Which biaxial strain in the (110) plane gives GaSb (zinc blende) a volume per atom of 28.8 Å³, within 0.1 Å³, is the question here, and calculations with PET-OMAD-S in UPET settle it. We restrict the runs to -0.75, 0, +0.75 and +1.5 %, and no intermediate settings are computed.

At 0 %, the first calculation yields 28.5 Å³.

The current result is too low, and stretching a crystal usually gives it more volume. The next run therefore uses +0.75 % and yields 28.8 Å³. This meets the target of 28.8 Å³ within the tolerance, so no further runs are needed.